This search looks among 11 crystals that contain chlorine for a minimum direct gap of 4.208 eV within 0.200 eV. Each candidate is calculated in turn with RPBE in GPAW. All structures come from an earlier relaxation with PBEsol.

For all candidates the mean atomic mass is known in advance, as the table shows.

| candidate | structure | mean atomic mass (u) |
|---|---|---|
| CuCl | wurtzite | 49.50 |
| ZnCl2 | Pna2_1 | 45.43 |
| MgCl2 | rutile | 31.74 |
| HgPb2Cl6 | I4/mmm | 91.97 |
| CsBr2Cl | P4/mmm | 82.04 |
| Sr2TiN2Cl2 | I4/mmm | 46.00 |
| Li2BrCl | P3m1 | 32.31 |
| InAgAsCl | R3m | 83.27 |
| LiInAsCl | R3m | 58.03 |
| BaCSNCl | P2_1/m | 46.17 |
| LiCl | wurtzite | 21.20 |

Guiding the choice is a rule from earlier results for crystals that contain chlorine: as mean atomic mass rises, minimum direct gap mostly falls. A first calculation on Li2BrCl yields 5.505 eV. Too high. Next is Sr2TiN2Cl2, whose mean atomic mass of 46.00 u is higher, with a result of 0.453 eV. The value lies below the target. A candidate with a lower mean atomic mass is needed. ZnCl2, at 45.43 u, gives 4.326 eV. Here the result is within the tolerance around the target 4.208 eV, so this is the crystal sought.